To find which of 13 films that contain selenium reaches an ionisation energy of 5.537 eV to within 0.070 eV, candidates were calculated in turn using PBE as implemented in VASP 6.6.1. The table below lists the candidates together with their mean nearest-neighbour distance, taken from earlier calculations.

```
candidate           crystal structure                     film  mean nearest-neighbour distance (Å)
Cd3SeS2(11-20)                   P3m1                    6.4 Å                                 2.53
CuSe2(110)                       Pa-3                    4.4 Å                                 2.36
Zn3SeS2(10-10)                      –  10 Å, Se at the surface                                 2.35
Cs3RbK2Au6Se6(010)                  –   11 Å, K at the surface                                 2.80
Cd2SeS(11-20)                    R-3m                    7.9 Å                                 2.60
Al2SeS(100)                    Pmn2_1                    5.6 Å                                 2.28
Pb3TeSeS(11-20)                  P3m1                    6.6 Å                                 2.79
Zn2Cd3TeSe4(010)                   Cm                    6.5 Å                                 2.54
CsRbLu2Se4(010)                  C2/m                    6.3 Å                                 2.94
Cd5SeS4(11-20)                    R3m                    6.3 Å                                 2.52
Cd2TeSe(11-20)                   P3m1                    6.8 Å                                 2.68
Zn4CdSe4S(100)                   Imm2                    4.1 Å                                 2.38
ZnBeSe2(110)                    I-42d                    3.9 Å                                 2.22
```

Earlier results for films that contain selenium show that those with a larger mean nearest-neighbour distance mostly have a lower ionisation energy, and this trend guided the choice.

1. The initial candidate, ZnBeSe2(110), has a calculated ionisation energy of 6.144 eV.
2. This is too high, so a crystal with a larger mean nearest-neighbour distance is taken next: Zn4CdSe4S(100), with a mean nearest-neighbour distance of 2.38 Å. It gives 5.867 eV.
3. Drawing a straight line through the last two points suggests a mean nearest-neighbour distance of roughly 2.57 Å, and Zn2Cd3TeSe4(010), at 2.54 Å, is the closest candidate left. Its value is 5.574 eV.

This crystal is therefore the one that was sought, and the search ended there.